Ga2Au (antifluorite): finding the pressure that gives the wanted Fermi velocity

Here the goal is a Fermi velocity of 11.50 ×10⁵ m/s for Ga2Au (antifluorite), within 0.02 ×10⁵ m/s, and the setting to vary is pressure. All runs use PBE in FLEUR. Before these runs, all structures were relaxed with PBEsol. Keep in mind that calculations could only be done for 0, 2.5, 5 and 10 GPa.

At 2.5 GPa, the first calculation comes out at 11.29 ×10⁵ m/s. To see which way to go from a value that is too low, a second run at 0 GPa is needed. It gives 11.18 ×10⁵ m/s. From a linear estimate through the last two runs, the target should be near 7.3 GPa. The closest available setting, 5 GPa, gives 11.51 ×10⁵ m/s. That matches 11.50 ×10⁵ m/s within tolerance, so the search is done.

All runs in one place, in the order they were done:

```
pressure (GPa)  mean Fermi velocity (×10⁵ m/s)
2.5                                      11.29
0                                        11.18
5                                        11.51
```